To locate the pressure that brings the volume per atom of TiRu (CsCl type) to 14.468 Å³ (tolerance 0.020 Å³), we carried out a series of MACE-MPA-0 calculations with MACE. Calculations are available only at the following settings: 0, 1.5, 3, 4.5 and 6 GPa.

We began at 0 GPa, which yields 14.564 Å³.

Because pressure lowers the volume per atom, a value that is too high indicates on which side the target lies. The next run was therefore made at 1.5 GPa and yielded 14.472 Å³. The tolerance is thus satisfied, and the search terminates after two runs.